Calculations with rSCAN in VASP are run on one candidate at a time to find which of 10 crystals of space group R3m has a band gap of 2.09 eV, within 0.10 eV. The candidates are listed below with their mean atomic mass, which is already known.

| candidate | mean atomic mass (u) |
|---|---|
| CdHgTeSe | 129.89 |
| BaSrZr2O6 | 50.34 |
| Al2GaInSb4 | 90.69 |
| B2AsP | 31.88 |
| MgSiN2 | 20.10 |
| HfTiPb2O6 | 73.68 |
| Si3Ge7 | 59.27 |
| Ti3Ta2Nb2N7 | 56.38 |
| B2SbAs | 54.58 |
| AlSbAsN | 59.42 |

For crystals of space group R3m, earlier data link a higher mean atomic mass to a smaller band gap in most cases, and this steers the selection.

1. A first calculation, for Si3Ge7, gives 0.69 eV.
2. That is too low. The next candidate has a lower mean atomic mass: B2AsP (31.88 u), which gives 1.23 eV.
3. The result falls short, so a lower mean atomic mass is tried: MgSiN2, at 20.10 u, gives 2.15 eV.

Close enough to 2.09 eV, so this crystal is the one looked for.